This workflow looks for the biaxial strain in the (0001) plane that brings the strain normal to the plane of CuAu3Sn4 (P-3m1) to -1.159 %, allowing a deviation of 0.100 %, and answers the question with PBE calculations in GPAW 26.7.0. Runs are possible only at the following settings: -2, -1, +1 and +2 %.

The first run, at -1 %, gives 0.682 %. The value obtained so far is too high. Because a crystal that is stretched in a plane usually gets thinner across it, the search moves to +1 %, which gives -0.595 %. Following a straight line through the previous two runs, the target should lie near +1.9 %. The nearest setting that can be used is +2 %, and it yields -1.138 %. With this, the target of -1.159 % is met within the tolerance, and no further runs are needed.